A search among crystals that contain tantalum for a given elastic constant C33

Among 9 crystals that contain tantalum, a crystal with an elastic constant C33 of 599.9 GPa, within 10.0 GPa, is sought. Each candidate is calculated in turn with PET-MAD-S 1.6 using UPET. Previously calculated values of mean nearest-neighbour distance are as follows.

| candidate | mean nearest-neighbour distance (Å) |
|---|---|
| Ta2Al5Cu (P4/mmm) | 2.696 |
| TaAlN (P4/nmm) | 2.352 |
| Ta2VN3 (P-6m2) | 2.165 |
| HfTaNb2N4 (P-6m2) | 2.204 |
| Ta3V3GaGe (R3) | 2.541 |
| TaRu2 (P6_422) | 2.629 |
| TaAs2 (I4/mmm) | 2.737 |
| TaNbN2 (P-3m1) | 2.203 |
| Ta2AsP (P-6m2) | 2.553 |

As a guide, earlier data on crystals that contain tantalum show that the elastic constant C33 is mostly lower for those whose mean nearest-neighbour distance is larger.

The search starts with HfTaNb2N4, which gives 572.0 GPa.

The value lies below the target, so Ta2VN3, whose mean nearest-neighbour distance is smaller at 2.165 Å, is calculated next. It gives 769.6 GPa.

A straight line through the last two results puts the target at a mean nearest-neighbour distance of about 2.198 Å. Of the remaining candidates, TaNbN2 comes nearest (2.203 Å) and gives 602.4 GPa.

The result agrees with the target of 599.9 GPa within the tolerance. The search ends with this crystal.